This section determines the biaxial strain in the (100) plane at which TaNbAs2 (Imm2) has a mean nearest-neighbour distance of 2.6377 Å, to within 0.0010 Å, using r2SCAN calculations in VASP. Only a fixed set of settings could be run, namely 0, +0.8, +1.6 and +2.4 %.

I began at 0 %, which gave 2.6168 Å. It is known that stretching a crystal usually moves its atoms apart. Because the current value was too low, this pointed to +0.8 % as the next setting, and the run there gave 2.6262 Å. According to a linear estimate, the target lies at about +1.78 %. The run at +1.6 %, as close to this as the settings allow, gave 2.6339 Å. The last step went the right way but not far enough, so I continued to +2.4 %, which gave 2.6410 Å. This search found no suitable setting. For the neighbouring settings +1.6 % and +2.4 %, the results lie on either side of 2.6377 Å, each outside the tolerance. I take +2.4 %, at 2.6410 Å, as the closest, and linear interpolation suggests about +2.03 %.

I list the runs here in the order in which they were performed.

| strain (%) | mean nearest-neighbour distance (Å) |
|---|---|
| 0 | 2.6168 |
| 0.8 | 2.6262 |
| 1.6 | 2.6339 |
| 2.4 | 2.6410 |